Which of 13 crystals that contain mercury has a mean nearest-neighbour distance of 2.7898 Å, within 0.0300 Å? We calculate the mean nearest-neighbour distance with CHGNet 0.3.0 in the chgnet package, one candidate at a time.

The mean atomic mass is known for all candidates. The table collects it.

```
candidate      structure  mean atomic mass (u)
PrHg2             P6/mmm                 180.7
Zn2Hg2Te2SeS        P3m1                 112.3
YHg            CsCl type                 144.7
Zn3HgS4            P-4m2                  65.6
HgS            rock salt                 116.3
CaHg           CsCl type                 120.3
CuAgHgGeSe4         Ama2                  95.1
InHg             WC type                 157.7
HgF2            fluorite                  79.5
Cu2HgSnS4            I-4                  71.8
Hg2SeS             P-4m2                 128.1
Hg2TeSe              R3m                 151.9
Ba2Ca2Cu3HgO8     P4/mmm                  54.6
```

Earlier results for crystals that contain mercury show that those with a higher mean atomic mass mostly have a larger mean nearest-neighbour distance. We use this to guide the choice.

The first candidate is Ba2Ca2Cu3HgO8. It gives 2.1322 Å. That is too low, so we turn to a crystal with a higher mean atomic mass: CaHg, with 120.3 u. It gives 3.3077 Å. We fit a straight line to the last two results and read off a mean atomic mass of about 91.4 u. Next is CuAgHgGeSe4, whose mean atomic mass of 95.1 u is closest. It gives 2.4643 Å. Joining the last two results with a straight line, we expect the target near a mean atomic mass of 104.8 u. The nearest candidate left is Zn2Hg2Te2SeS, with 112.3 u. It yields 2.5504 Å. We need a higher value, so we choose HgS, with a higher mean atomic mass of 116.3 u. Its result is 2.7911 Å. This is the crystal we are looking for, so the search stops here.